**Adjustment of biaxial strain in the (11-20) plane to reach the required in-plane stress of CdTe (wurtzite)**

The task was to find the biaxial strain in the (11-20) plane at which the in-plane stress of CdTe (wurtzite) reached 1.28 GPa, within 0.10 GPa. This was determined with PBEsol calculations in VASP. The available runs covered -2, -1, +1 and +2 %, and nothing in between or beyond.

The first run, at −2 %, gave −1.15 GPa. Because more stretching needs more tensile stress, and because the value so far was too low, the search continued with −1 %. This run gave −0.61 GPa. A straight line through the last two runs reached the target at about +2.5 %. The nearest available setting was +2 %, which gave 1.26 GPa. This satisfied the target value, 1.28 GPa, within the tolerance. The search was stopped after three runs.